## Finding the strain along [0001] under uniaxial stress that gives ErSi2 (P6/mmm) a chosen density

For ErSi2 (P6/mmm), the task is to locate the strain along [0001] under uniaxial stress that gives a density of 6.62 g/cm³, with a tolerance of 0.01 g/cm³. The runs are done with MACE-MPA-0 in MACE 0.3.16. Runs exist for -2, -1, 0, +1 and +2 % and for no other settings, so the question has to be answered on this grid.

We start at 0 % and obtain 6.58 g/cm³. Our current result is too low. We know from physics that stretching a crystal usually lowers its density. This points to −2 % as the next setting, and the calculation gives 6.66 g/cm³. The linear estimate from the last two runs is about −1.0 %. The nearest available setting is −1 %, and there the value is 6.62 g/cm³. This is within the tolerance of the target, so the search ends here.

The following table summarises the runs made, keeping the order in which they were done.

| strain (%) | density (g/cm³) |
|---|---|
| 0 | 6.58 |
| −2 | 6.66 |
| −1 | 6.62 |